Our aim is a mean nearest-neighbour distance of 3.1753 Å for TlPbI2Br (Pmmm), within 0.0040 Å. The setting to vary is the pressure, and each run is a PBEsol calculation in CP2K. Runs can be done at 0, 0.5, 1, 1.5 and 2 GPa, but not at any setting in between or beyond.

The first run, at 0 GPa, gives 3.2538 Å. Physics helps here: pressure usually brings the atoms closer together. As the current value is too high, we move to 0.5 GPa. The result is 3.2298 Å. A linear estimate from the last two runs points to about 1.64 GPa. We use 1.5 GPa, the nearest setting we can run, and obtain 3.1904 Å. From a straight line through the two latest results, the target should be reached at about 1.88 GPa. Running at 2 GPa, the nearest option, gives 3.1736 Å. This lies within the tolerance, and we stop here after four runs.